### Screening crystals that contain selenium for a given minimum direct gap

The aim is to find, among 13 crystals that contain selenium, one whose minimum direct gap equals 1.37 eV within 0.07 eV. Candidates are calculated one at a time with LDA, using FLEUR. The geometries entering these calculations had been relaxed with r2SCAN+D3(BJ).

The mean atomic mass of each candidate is already known and is listed below.

| candidate | structure | mean atomic mass (u) |
|---|---|---|
| Zr2Se3S | Cm | 75.2 |
| WMoSe2S2 | P-3m1 | 83.6 |
| Mo2Se3S | P-3m1 | 76.8 |
| HfSeS | P2/m | 96.5 |
| Al2SeS | Cm | 41.2 |
| Bi2Se2O | P4/nmm | 118.4 |
| SiSeS | P3m1 | 46.4 |
| BSe | P-3m1 | 44.9 |
| Ga2TeSe | R3m | 86.5 |
| Ga8Se5S3 | P3m1 | 65.6 |
| WSeS | P-6m2 | 98.3 |
| HgSe | P3_221 | 139.8 |
| PtSnSe2S2 | P2/m | 89.3 |

Earlier results for crystals that contain selenium link a higher mean atomic mass to a smaller minimum direct gap in most cases, and the candidates are chosen accordingly.

1. As the first candidate, Al2SeS has a minimum direct gap of 2.09 eV.
2. To lower the result, we select Zr2Se3S, with a higher mean atomic mass of 75.2 u. Its value is 0.38 eV.
3. A straight line through the last two results puts the target at a mean atomic mass of about 55.5 u. Of the remaining candidates, SiSeS comes nearest (46.4 u), and it gives 1.35 eV.

The search is thus complete after three runs, with this crystal as the result.